# Finding the strain along [0001] under uniaxial stress that gives SiGe3 (P3m1) a chosen volume per atom

We want the strain along [0001] under uniaxial stress at which SiGe3 (P3m1) has a volume per atom of 21.04 Å³, within 0.02 Å³. To find it, runs are made with LDA in CP2K. The choice of settings is limited to -1.5, -1, -0.5 and 0 %, and no further values can be calculated.

Starting at 0 %, we obtain 21.16 Å³. As things stand the result is too high. We know that stretching a crystal usually gives it more volume, and this points towards -1 %. That setting gives 21.01 Å³. The results at -1 % and 0 % bracket the target. The next run is therefore at -0.5 %, between them, and yields 21.09 Å³. No available setting meets the tolerance. The neighbouring settings -1 % and -0.5 % give results on either side of 21.04 Å³, and the closest is -1 %, at 21.01 Å³. Interpolating linearly between them, the target would be reached at roughly -0.81 %.